### Screening crystals that contain tin for a target volume per atom

Among 10 crystals that contain tin, we look for one with a volume per atom of 11.177 Å³, within 0.300 Å³. The volume per atom is calculated with PBE+D3(BJ) in GPAW 26.7.0 for one candidate after another. We start from the mean atomic mass of the candidates, known in advance and given in the following table.

```
candidate	mean atomic mass (u)
W2SnS6 (P3m1)	75.4
SnSeS (Cm)	76.6
VSn4SeS9 (P3m1)	59.6
TiSnS4 (C2/m)	49.1
K2Sn2O3 (R-3m)	51.9
ZrSn3S8 (P-3m1)	58.7
SnPBr (P3m1)	76.5
MgSnAs2 (R3m)	73.2
Si4SnC5 (I-4)	29.1
PtSn2Se2S4 (P3m1)	79.9
```

Earlier results for crystals that contain tin show that those with a higher mean atomic mass mostly have a larger volume per atom. We use this to guide the choice.

Starting with PtSn2Se2S4, we obtain 21.669 Å³.

The result is above the target. We therefore try TiSnS4, with a lower mean atomic mass of 49.1 u, and obtain 20.371 Å³.

Too high, then, and so the next candidate should have a lower mean atomic mass. We take Si4SnC5 (29.1 u) and find 11.269 Å³.

This value is within the tolerance, so this crystal is the one we wanted.